At what pressure does the lattice parameter a of CeRu4P12 (Im-3) come to 8.003 Å, within 0.006 Å? The runs below, done with r2SCAN in the unnamed code, answer this. Keep in mind that we can run it at 0, 2, 4, 6 and 8 GPa, and at no other setting.

The first run, at 0 GPa, gave 8.061 Å. The value so far is too high. Since pressure usually shortens the lattice parameters, the next setting belongs on the side that corrects this, so I tried 4 GPa, which gives 8.002 Å. This result is close enough to 8.003 Å, so no further runs are needed. The search took two runs in total. Interpolating between the runs, exactly 8.003 Å would be reached at about 3.93 GPa.